Target: a mean nearest-neighbour distance of 1.8483 Å ± 0.0006 Å for TaNbO5 (Cm). The setting varied is biaxial strain in the (001) plane, and each run is a PET-MAD-S 1.6 calculation in UPET. The available settings are limited to -2.25, -1.5, -0.75 and 0 %.

At 0 %, the starting point, the result is 1.8569 Å. The value so far is too high. Since stretching a crystal usually moves its atoms apart, the next run used -0.75 %, which gave 1.8526 Å.

On a straight-line estimate the target falls at about -1.50 %, so the next run is at the nearest setting, -1.5 %. It gives 1.8486 Å. This is within the tolerance of the target, so the search ends here.

The table below lists every run described above, in the order in which they were carried out.

```
strain (%),mean nearest-neighbour distance (Å)
0,1.8569
-0.75,1.8526
-1.5,1.8486
```